Finding the share of Al replaced by In that gives ScAl3O6 (Cm) the band gap we want

Suppose we want the band gap of ScAl3O6 (Cm) to be 3.383 eV, give or take 0.400 eV. What share of Al replaced by In is needed? Calculations with LDA, using CP2K, will tell us. Runs are possible at 0, 33.3, 66.7 and 100 %, and at no other settings in between or beyond these.

Starting at 66.7 %, we obtain 2.228 eV. This is below the target. To see which way to move, we need a second run, so we try 100 % and get 1.810 eV. That step took us away from the target, so the next run is at 33.3 %, on the other side. This gives 2.405 eV. That step was in the right direction but fell short, so we continue to 0 %, which gives 4.211 eV. The settings 0 % and 33.3 % are neighbours, and the target of 3.383 eV lies between their results, but neither result is within the tolerance. The closest is 0 %, with 4.211 eV. A straight line between the two results would reach the target at about 15 %.